**Exercise: the density of Zr3Hf3Al6C10 (P-3m1) as a function of the strain along [0001] under uniaxial stress**

For Zr3Hf3Al6C10 (P-3m1), we look for the strain along [0001] under uniaxial stress at which the density comes to 6.96 g/cm³, allowing a deviation of 0.01 g/cm³. Each run uses PBEsol in GPAW. Calculations are available only at the following settings: -3, -2, -1 and 0 %.

The first run, at -2 %, gives 7.00 g/cm³. Recall that stretching a crystal usually lowers its density. The value so far being too high, the next run takes 0 %, and the result is 6.91 g/cm³.

The linear estimate from the last two runs is about -1.1 %. Taking the nearest setting, -1 %, we find 6.96 g/cm³. We have reached the target of 6.96 g/cm³ within the tolerance, so we stop.